**A search over the share of In replaced by Ga for a target transverse speed of sound of InP (zinc blende)**

For InP (zinc blende), I determine with PET-OMat-S calculations in UPET 0.3.1 the share of In replaced by Ga at which the transverse speed of sound comes to 2.75 km/s within 0.05 km/s. The settings available to me were 0, 25, 50, 75 and 100 %, and I have no results in between.

The initial run at 50 % gives a value of 2.94 km/s. The value lies above the target. With only one point I cannot tell the direction, so I try 0 % next and obtain 2.59 km/s.

Drawing a straight line through the two most recent results, I place the target at about 23 %. The calculation at 25 %, the closest setting available, yields 2.74 km/s. This matches the target of 2.75 km/s within the tolerance, so I stopped the search after three runs.

All calculations described above appear in the following table, in the order they were made.

```
share replaced (%)	transverse speed of sound (km/s)
50	2.94
0	2.59
25	2.74
```